Matching a required minimum direct gap within crystals that contain cadmium

The task is to find, among 11 crystals that contain cadmium, one whose minimum direct gap is 1.141 eV within 0.100 eV. The minimum direct gap comes from r2SCAN calculations in the unnamed code, run for one candidate at a time. The crystal structures were relaxed with PBEsol beforehand, and these calculations use those geometries.

The following list gives the mean atomic mass of each candidate, known in advance.

\begin{tabular}{lrr}
\hline
candidate & structure & mean atomic mass (u) \\
\hline
ZnCdSi2O6 & R3 & 33.00 \\
Zn4CdS5 & R3m & 53.42 \\
Cd2As2O7 & C2/m & 44.24 \\
CdTiO3 & R-3 & 41.65 \\
CdTe & P3\_121 & 120.00 \\
ZnCd2HgSe4 & Cm & 100.83 \\
Cd10Se9S & Cm & 93.34 \\
Zn2CdSe2S & P3m1 & 72.20 \\
ZnBe2CdTe3Se & Cm & 82.20 \\
Zn2CdHgS4 & P3m1 & 71.50 \\
GaInCdO4 & R3m & 51.56 \\
\hline
\end{tabular}

In earlier results for crystals that contain cadmium, the mean atomic mass and the minimum direct gap mostly move in opposite directions. A higher mean atomic mass therefore points to a smaller minimum direct gap, and that guides the choice. The first candidate is Zn2CdSe2S, with a minimum direct gap of 1.756 eV. Too high. The next candidate is Cd10Se9S, whose mean atomic mass is higher at 93.34 u, and it gives 1.110 eV. With this result inside the tolerance, the search is complete after two runs.